### Crystals of space group P2/m that contain tellurium screened for a target lattice parameter b

Among 8 crystals of space group P2/m that contain tellurium, one is sought with a lattice parameter b of 3.956 Å, within 0.020 Å. Since each lattice parameter b must be calculated with LDA in VASP 6.6.1, the candidates are taken one by one. Each candidate's mean atomic mass is available beforehand and is shown in the table.

```
candidate	mean atomic mass (u)
BiSbTe3	143
Bi4Te3S3	131
ReMoTe2C2	94
Pb3TeSe2	151
AsPTe3	98
ScSbTe3	110
Sb4Te3S3	97
FeRuTe4	111
```

Earlier results for crystals of space group P2/m that contain tellurium show that those with a higher mean atomic mass mostly have a larger lattice parameter b. This guides the choice of the next candidate. The first candidate is ScSbTe3, and its lattice parameter b comes out as 4.112 Å. Too high. We move to a lower mean atomic mass and take AsPTe3, whose mean atomic mass is 98 u. The result is 3.947 Å. This agrees with the target of 3.956 Å within the tolerance, which identifies the crystal sought after two runs.